Finding the biaxial strain in the (001) plane at which InP (zinc blende) has the desired minimum direct gap

The aim is to find the biaxial strain in the (001) plane at which the minimum direct gap of InP (zinc blende) comes to 1.891 eV, within 0.010 eV. Calculations with PBE0@PBE in GPAW are used for this. Before these calculations, the structures were relaxed with PBEsol, which is not the method used here. Calculations are possible at -1, 0, +1 and +2 % and at no other settings.

A first run is made at 0 %. It gives 2.016 eV. The result exceeds the target. To find which way to go, a further run is made at +2 %, which gives 1.766 eV. Drawing a straight line through the last two results places the target at about +1.0 %. The run is made at +1 %, the nearest setting, and gives 1.889 eV. With 1.889 eV at +1 %, the target of 1.891 eV is met after three runs.

The table below records each run in the order performed.

```
strain (%)	minimum direct gap (eV)
0	2.016
2	1.766
1	1.889
```